**Which biaxial strain in the (100) plane gives InAlN2 (Cm) the wanted mean nearest-neighbour distance**

At which biaxial strain in the (100) plane does InAlN2 (Cm) have a mean nearest-neighbour distance of 1.979 Å, within 0.001 Å? The calculations below, done with PET-OMAD-S in UPET, answer this. Runs are possible only at -1.2, 0, +1.2 and +2.4 %.

At +1.2 %, the first run gives 1.971 Å.

The value so far is too low. Since stretching a crystal usually moves its atoms apart, the next run was +2.4 %, which gave 1.979 Å.

This meets the target of 1.979 Å within the tolerance, and the search stops after two runs.